From a set of 17 bismuth-doped crystals, a crystal with a change in volume per atom of 0.887 % (tolerance 0.200 %) is sought. The calculations are carried out with PBEsol in the unnamed code, for one candidate at a time. The distance to the site's neighbours of each candidate is known from earlier calculations and is listed below.

```
candidate    crystal structure                                                                defect  mean distance to neighbours (Å)
AlCuHg2S4                  I-4                                            Bi-doped, cell of 40 atoms                             2.75
Sn3N4                     P31c                                            Bi-doped, cell of 28 atoms                             2.18
CdO                  rock salt                                            Bi-doped, cell of 32 atoms                             2.38
Sn4Pb2Se3S3                 Pm                                            Bi-doped, cell of 24 atoms                             3.06
ZnCr2Se2O2                  Cm                                            Bi-doped, cell of 28 atoms                             2.75
GeSn2Te4                   P-1                                            Bi-doped, cell of 35 atoms                             3.11
SiGe                     P-6m2  Bi-doped, +0.8% biaxial strain in the (0001) plane, cell of 36 atoms                             2.67
SiGeO4                      C2                                            Bi-doped, cell of 36 atoms                             2.11
Ta2O5                     C2/c                                            Bi-doped, cell of 28 atoms                             2.09
La3SnO3                   C2/m                                            Bi-doped, cell of 28 atoms                             3.82
Ti3NbAl2N2                P3m1                                            Bi-doped, cell of 32 atoms                             2.69
ScVO4                   I4_1/a                                            Bi-doped, cell of 24 atoms                             2.01
SrCuO2                  P4/mmm                                            Bi-doped, cell of 32 atoms                             2.18
In2Si2O7                  C2/m                                            Bi-doped, cell of 33 atoms                             2.36
Cu2GeS3                   Imm2                                            Bi-doped, cell of 30 atoms                             2.65
HfNi2Si2                I4/mmm                                            Bi-doped, cell of 25 atoms                             2.52
Pb4TeSe3                  Cmmm                                            Bi-doped, cell of 32 atoms                             3.14
```

For bismuth-doped crystals, previous results show a tendency for the change in volume per atom to be smaller where the distance to the site's neighbours is larger. This is used to guide the search.

Calculated first, Bi-doped SiGeO4 gives a change in volume per atom of 4.387 %. With the value too high, Bi-doped Pb4TeSe3 is chosen next for its larger distance to the site's neighbours of 3.14 Å. The calculation returns −0.294 %. Too low. The search turns to Bi-doped AlCuHg2S4, whose distance to the site's neighbours of 2.75 Å is smaller, and finds 1.489 %. That is too high, so the next candidate has a larger distance to the site's neighbours: Bi-doped Sn4Pb2Se3S3, at 3.06 Å. It gives 1.449 %. Too high, so Bi-doped GeSn2Te4 is tried next, with a larger distance to the site's neighbours of 3.11 Å. Its result is 0.828 %. This is close enough to the target of 0.887 %, and the search concludes with this crystal after five runs.